## Selection by Young's modulus from crystals of space group Fmmm

Target: Young's modulus of 28 GPa (tolerance 4 GPa). Candidates: 8 crystals of space group Fmmm. Method: PET-OMAD-S, UPET, one candidate per run. For each candidate, the volume per atom from earlier calculations is listed below.

```
candidate    volume per atom (Å³)
Cs3KPd2Cl8                 34.160
CaPd2P2                    16.277
ZrMoSi                     16.087
In3Ru2Pb                   21.381
Ta2Ag                      17.207
Pt2TeS                     22.129
Zr3TaSi2Ge2                17.544
NaAuPb                     24.181
```

In earlier results for crystals of space group Fmmm, volume per atom and Young's modulus mostly move in opposite directions: a larger volume per atom means a lower Young's modulus. This informs which candidate is tried. First calculated: CaPd2P2, with a Young's modulus of 136 GPa. Too high. Next candidate with a larger volume per atom: NaAuPb (24.181 Å³), result 29 GPa. This crystal fits the search, which ends after two runs.